### Searching crystals of space group Pm that contain oxygen for a target mean nearest-neighbour distance

Goal: a mean nearest-neighbour distance of 1.7780 Å, within 0.0400 Å, among 17 crystals of space group Pm that contain oxygen. Candidates are calculated singly with MACE-MPA-0 in MACE. Known values of the mean atomic mass for the candidates are listed here.

```
candidate     mean atomic mass (u)
Zn2CdSnO4                    53.23
Ca4SeS3O12                   26.37
Na2TaNbO6                    41.58
SiGeSn2O8                    38.84
K2Y2SO3                      42.01
K2Y2S3O                      46.02
ZrSi2SnO8                    32.84
Mg2Sc2AlGaO8                 25.94
MgZn7O8                      38.12
Cs2Y2S3O                     69.48
ZnGa2In2CuO8                 44.71
CuSbTe2O8                    47.37
Zn2CdCoO4                    45.76
Rb2Y2S3O                     57.62
Al2GaInCd2O8                 42.24
TaNbO5                       50.55
ZnBe2CdO4                    32.48
```

The choice of candidate rests on a trend from earlier results for crystals of space group Pm that contain oxygen. Those with a higher mean atomic mass mostly show a larger mean nearest-neighbour distance.

For the first candidate, K2Y2S3O, the result is 2.6649 Å. The value exceeds the target. A crystal with a lower mean atomic mass is next, Ca4SeS3O12 with 26.37 u, and it gives 1.7526 Å. This crystal is the one sought, and the search ends.